### Matching a required mean nearest-neighbour distance among crystals of four elements

A mean nearest-neighbour distance of 2.6114 Å, within 0.0200 Å, is the target for a search among 10 crystals of four elements. The calculations use MACE-MPA-0+D3(BJ) in MACE, one candidate after another. For each candidate, the mean atomic mass is already available:

| candidate | mean atomic mass (u) |
|---|---|
| WMoSe2S2 (Pm) | 84 |
| ZnCdSeS (R3m) | 72 |
| Zn2SiSnO6 (R3) | 37 |
| ZnCd4TeSe4 (R3m) | 96 |
| MgZnSi2O6 (C2/c) | 24 |
| Na2ZnSnO4 (P1) | 37 |
| Ca2TiSiO6 (Fm-3m) | 25 |
| GaIn3AsP3 (Ima2) | 73 |
| BaSrHf2O6 (P4/mmm) | 68 |
| ZrGe2SnO6 (R3m) | 45 |

Among crystals of four elements, a higher mean atomic mass has mostly gone with a larger mean nearest-neighbour distance in earlier results, and the search uses this as a guide.

1. The calculation for ZnCdSeS comes first and yields 2.4140 Å.
2. This is too low, so the next candidate has a higher mean atomic mass: WMoSe2S2, at 84 u. It gives 2.4485 Å.
3. Since the value lies below the target, ZnCd4TeSe4 is chosen next for its higher mean atomic mass of 96 u. It yields 2.6200 Å.

The result lies within the tolerance, so this crystal is the one sought. The search took three runs.